At which biaxial strain in the (10-10) plane does the density of SiGe (P-6m2) reach 4.125 g/cm³, within 0.005 g/cm³? Calculations with LDA in CP2K 2026.2 answer this. The available runs use -1.5, -1, -0.5 and 0 %, and nothing lies in between.

At 0 %, the first calculation yields 4.062 g/cm³. The current result is too low. Since stretching a crystal usually lowers its density, the next run moves to -0.5 %, which gives 4.094 g/cm³. A linear estimate from the last two runs puts the target near -0.98 %. We run the nearest available setting, -1 %, and obtain 4.126 g/cm³. The search ends after three runs, at -1 %, where the value of 4.126 g/cm³ meets the target of 4.125 g/cm³.